Objective: a density of 7.647 g/cm³ ± 0.200 g/cm³ among 9 crystals of space group P-3m1. Method: SCAN in VASP, one candidate per run. The table below gives the mean atomic mass of every candidate, known in advance.

\begin{tabular}{lr}
\hline
candidate & mean atomic mass (u) \\
\hline
Ag2PtF6 & 58.3 \\
MgBe2P2 & 20.9 \\
Ga3Ag2 & 85.0 \\
Na2PtF6 & 39.4 \\
CaAl2Si2 & 30.0 \\
AlAg & 67.4 \\
Ca2MgNi3H9 & 19.3 \\
Hf3CN2 & 95.9 \\
Ni2IrSi6 & 53.1 \\
\hline
\end{tabular}

Among crystals of space group P-3m1, a higher mean atomic mass has mostly gone with a higher density in earlier results, and the search uses this to choose the next candidate. Run 1: Ni2IrSi6, 6.450 g/cm³. Too low. Moving to a higher mean atomic mass, Ag2PtF6 (58.3 u) is calculated and yields 7.683 g/cm³. This crystal meets the target, and no further candidates need to be checked.